This search goes through 14 crystals of space group R3m, one at a time, until one shows a lattice thermal conductivity at 300 K of 400.64 W/(m K) within 6.00 W/(m K). Method: PET-MAD-S 1.6+D3(BJ) in UPET 0.3.1. The mean atomic mass is already known for every candidate and is listed below.

```
candidate	mean atomic mass (u)
AlBAs2	47
WTeS	114
TiSiC2	25
AlGa4P5	46
MgTe	76
SiC	20
Zn2Cd3Te5	111
AlGa4As5	68
AlGa4N5	38
Cd4HgTe3Se2	119
Cd3Hg2Te5	138
AlGa4Sb5	91
Zn2CdHgSe4	95
ZnCd4Te3Se2	106
```

For crystals of space group R3m, earlier calculations found a lower lattice thermal conductivity at 300 K mostly where the mean atomic mass is higher. The next candidate is picked on that basis.

The search begins with Cd4HgTe3Se2, whose lattice thermal conductivity at 300 K is 1.11 W/(m K).

To raise the result, the next crystal has a lower mean atomic mass: SiC, at 20 u. Its calculation gives 403.48 W/(m K).

Found after two runs: this crystal is within the tolerance of the target value.